## Search over biaxial strain in the (0001) plane for the band gap of Al2O3 (R-3)

The aim was a band gap of 6.84 eV for Al2O3 (R-3), with a tolerance of 0.03 eV, reached by varying the biaxial strain in the (0001) plane. All runs were done in VASP at the r2SCAN level. The calculations used structures previously relaxed with PBEsol. Runs were available for -0.8, 0, +0.8 and +1.6 %, and only for these.

Starting at +1.6 %, the calculation returned 6.21 eV. The value from the first run was too low. That run had used an extreme setting, so all remaining settings lay on one side of it, and 0 % came next, giving 6.66 eV. From the last two runs, a linear estimate placed the target near -0.64 %. Since -0.8 % was the closest available setting, it was used, giving 6.83 eV. This lay close enough to 6.84 eV, and the search was ended after three runs.